Which of the 10 crystals of four elements has a band gap of 2.376 eV, to within 0.090 eV? Calculations with PBEsol in GPAW answer this, taking one candidate at a time. The atomic positions and cell shapes come from an earlier relaxation with PBE. The mean atomic mass of each candidate is already known and is listed below.

| candidate | structure | mean atomic mass (u) |
|---|---|---|
| NiPt2RuSi4 | Pm | 83 |
| HfSi2PbO8 | I-4m2 | 47 |
| LuAlCdC2 | P-4m2 | 68 |
| CdHClO | P6_3mc | 41 |
| LaZrFe4Si4 | C2/m | 57 |
| RbNa2BO3 | Pmmn | 27 |
| CsLaNF | R3m | 76 |
| NaSc3HgSb4 | P-43m | 94 |
| Fe4CoNi2Cu | P4/mmm | 58 |
| LuHfNbAl | Pmm2 | 118 |

Rule from earlier results, limited to crystals of four elements: a higher mean atomic mass mostly goes with a smaller band gap. This rule guides the choice.

Calculation begins with NiPt2RuSi4, which gives 0.000 eV. Too low. Next: CdHClO, with a lower mean atomic mass (41 u). Result: 2.356 eV. This crystal is the one sought, and the search ends after two runs.